## Searching crystals that contain tantalum for a given mean nearest-neighbour distance

Here the search is over 12 crystals that contain tantalum for a mean nearest-neighbour distance of 2.75 Å, allowing 0.03 Å. The calculations are done one at a time with LDA in GPAW 26.7.0. The table below lists the mean atomic mass of each candidate, which is known in advance.

<table>
<tr><th>candidate</th><th>mean atomic mass (u)</th></tr>
<tr><td>BaTaO3 (cubic perovskite)</td><td>73</td></tr>
<tr><td>TaNb2Ru2W (P4mm)</td><td>125</td></tr>
<tr><td>TaP (I4_1md)</td><td>106</td></tr>
<tr><td>TaAlSi2O8 (I-4m2)</td><td>33</td></tr>
<tr><td>Ta2NbC3 (P-3m1)</td><td>82</td></tr>
<tr><td>TaP (WC type)</td><td>106</td></tr>
<tr><td>TaAlO4 (I-4m2)</td><td>45</td></tr>
<tr><td>YTaN2 (P6_3/mmc)</td><td>74</td></tr>
<tr><td>TaRe2 (I4/mmm)</td><td>184</td></tr>
<tr><td>TaAlCo6 (P4/mmm)</td><td>70</td></tr>
<tr><td>TaTe2 (R-3m)</td><td>145</td></tr>
<tr><td>TaMoCN (Pmm2)</td><td>76</td></tr>
</table>

Among crystals that contain tantalum, the earlier results show a trend: a higher mean atomic mass mostly comes with a larger mean nearest-neighbour distance. This tells us where to look.

I started with YTaN2, whose mean nearest-neighbour distance comes out as 2.23 Å.

The value is below the target. A crystal with a higher mean atomic mass is needed, so I took TaTe2 (mean atomic mass of 145 u), and it gives 2.76 Å.

With this result the crystal counts as a match for 2.75 Å, and no further candidates need to be checked.